**Selection of a crystal with a given band gap from crystals that contain sodium**

Among 11 crystals that contain sodium, one with a band gap of 2.28 eV ± 0.10 eV is to be found. PBEsol calculations in GPAW 26.7.0 are made for one candidate at a time. The crystal structures had been relaxed with r2SCAN before these calculations. The mean atomic mass is already known for each candidate and is listed below.

```
candidate          mean atomic mass (u)
NaLaZr2O6 (I-42m)                 44.03
NaBr (rock salt)                  51.45
Na2GeS3 (Cmc2_1)                  35.80
Na3Sb (P6_3/mmc)                  47.68
NaCu4SeS3 (P3m1)                  50.26
K5NaSe3 (P-62m)                   50.60
K2Na2H4Se3S (Cm)                  33.10
Ba2Na2CS (P-6m2)                  60.79
NaPt3C (P6/mmm)                  124.05
NaAg3Ge2S6 (P1)                   57.02
Na4Mg2SeS3 (P1)                   31.57
```

Among crystals that contain sodium, a higher mean atomic mass has mostly been found together with a smaller band gap in earlier results. The choice of the next candidate was guided by this. The search is started with NaAg3Ge2S6. Its band gap is found to be 0.87 eV. The result is below the target. K2Na2H4Se3S, whose mean atomic mass is lower (33.10 u), is calculated next, and 2.42 eV is obtained. Following a straight line through the last two results, a mean atomic mass of about 35.26 u should fit. Na2GeS3, with 35.80 u, is the nearest remaining and gives 2.32 eV. With this, the sought crystal is found, and no further candidates were calculated.